### A screen of films with (11-20) faces for a chosen electron affinity

Among 9 films with (11-20) faces, we looked for one with an electron affinity of 3.66 eV, within 0.08 eV. The electron affinity was calculated with PBE in SIESTA, candidate by candidate. We did not relax the structures here. That had been done earlier with LDA. Earlier calculations gave the band gap of each candidate. The table lists them.

```json
[
  {"candidate": "Li3Sb(11-20)", "crystal structure": "P6_3/mmc", "film": "4.6 Å", "band gap (eV)": 0.9},
  {"candidate": "Ge2SnTe2Se(11-20)", "crystal structure": "P3m1", "film": "8.3 Å", "band gap (eV)": 0.6},
  {"candidate": "Sc2InN3(11-20)", "crystal structure": "P3m1", "film": "3.4 Å", "band gap (eV)": 1.7},
  {"candidate": "ZnCdSe2(11-20)", "crystal structure": "P3m1", "film": "4.1 Å", "band gap (eV)": 2.8},
  {"candidate": "LaYO3(11-20)", "crystal structure": "P-3m1", "film": "7.5 Å", "band gap (eV)": 3.2},
  {"candidate": "GaAgO2(11-20)", "crystal structure": "P3m1", "film": "4.6 Å", "band gap (eV)": 1.2},
  {"candidate": "InAs(11-20)", "crystal structure": "wurtzite", "film": "8.5 Å", "band gap (eV)": 1.3},
  {"candidate": "GeSn(11-20)", "crystal structure": "R-3m", "film": "8.5 Å, H-capped", "band gap (eV)": 0.7},
  {"candidate": "ScAlN2(11-20)", "crystal structure": "P-6m2", "film": "7.0 Å", "band gap (eV)": 1.3}
]
```

The choice followed earlier results for films with (11-20) faces. In these, the electron affinity was mostly smaller where the band gap was larger. The first candidate was ScAlN2(11-20). Its electron affinity came out as 1.90 eV. Below the target. A crystal with a smaller band gap was needed. We took GeSn(11-20) (0.7 eV), which gave 3.69 eV. The crystal matched the target. We stopped here.